Here the pressure is varied until the calculated lattice parameter a of Ti2Fe4SnC (P4/mmm) lies within 0.0030 Å of 3.9536 Å. All runs use PBEsol in VASP. Calculations are limited to a fixed set of settings, namely 0, 4, 8 and 12 GPa.

The first run, at 0 GPa, gives 3.9774 Å. It is known that pressure usually shortens the lattice parameters. With the value so far too high, the workflow continues on the side this indicates and calculates 4 GPa, which yields 3.9555 Å. The value is close enough to the target, and the workflow ends the search at this point.